### How the share of Li replaced by Na is chosen to give LiC (Immm) a wanted density

Here it is shown how the share of Li replaced by Na can be found at which the density of LiC (Immm) equals 1.648 g/cm³ to within 0.020 g/cm³. Each run is a calculation with r2SCAN in the unnamed code. It should be kept in mind that runs are possible at 0, 33.3, 50, 83.3 and 100 % and at no other settings.

A value of 1.608 g/cm³ is found in the first run, which is made at 83.3 %.

Since the value is too low and the right direction is not yet known, a second run is made at 100 %. This gives 1.652 g/cm³. The target is therefore met within the tolerance, and the search ends here after two runs.